Which strain along [010] under uniaxial stress gives ZrO2 (P2_1/c) the uniaxial stress we want?

The task is to find the strain along [010] under uniaxial stress at which ZrO2 (P2_1/c) has a uniaxial stress of 1.993 GPa, within 0.400 GPa. I use PBEsol in the unnamed plane-wave code for the calculations. Runs are available at -1.5, -0.75, +0.75 and +1.5 % and at no other setting.

I begin with +1.5 %, which yields 3.798 GPa.

With the value too high, I look at what we know: more stretching needs more tensile stress. This points me to -0.75 %, and that run gives -1.726 GPa.

I fit a straight line to the last two runs and read off about +0.76 %. The run at +0.75 %, the nearest available setting, gives 1.857 GPa.

Close enough: the search finishes here, after three runs in total.

Here are all of these runs in one table, in the order I carried them out.

\begin{tabular}{lr}
\hline
strain (\%) & uniaxial stress (GPa) \\
\hline
1.5 & 3.798 \\
-0.75 & -1.726 \\
0.75 & 1.857 \\
\hline
\end{tabular}